Using UPET with PET-MAD-S 1.6, the workflow calculates the density of 9 crystals that contain carbon one by one until it finds a value of 7.5 g/cm³, within 0.2 g/cm³. The following table lists the known mean atomic mass of each candidate.

| candidate | structure | mean atomic mass (u) |
|---|---|---|
| Si2GeC | Cm | 35 |
| Ge2Sn3C | Cm | 86 |
| MgCdC2O6 | R-3 | 26 |
| SnC7 | R3 | 25 |
| VInC2 | R3m | 47 |
| HfSiC2 | P-4m2 | 58 |
| ZrHf3Si4C8 | Cm | 52 |
| TaC | zinc blende | 96 |
| TaSiC2 | R-3m | 58 |

Since, among crystals that contain carbon, the density has mostly been higher where the mean atomic mass is higher, the workflow takes this into account when choosing the next candidate.

For TaC, the first crystal calculated, the density is 11.5 g/cm³. With the last result too high, HfSiC2 is chosen next for its lower mean atomic mass of 58 u. Its calculation gives 7.4 g/cm³. With this value the crystal meets the requirement, and no further candidates need to be calculated.